This search looked for the biaxial strain in the (100) plane that brought the strain normal to the plane of GaCdPd10As2 (Pmmm) to -0.630 %, within 0.100 %, using PET-OMAD-S calculations in UPET. Only -1, -0.5, +0.5 and +1 % were available as settings for the runs.

A first run was made at -1 %, giving 1.235 %.

The last value was too high. The next setting, +0.5 %, was taken from the side indicated by the fact that a crystal that is stretched in a plane usually gets thinner across it, and the run gave -0.635 %. The result matched the target of -0.630 % within the tolerance, and no further runs were made.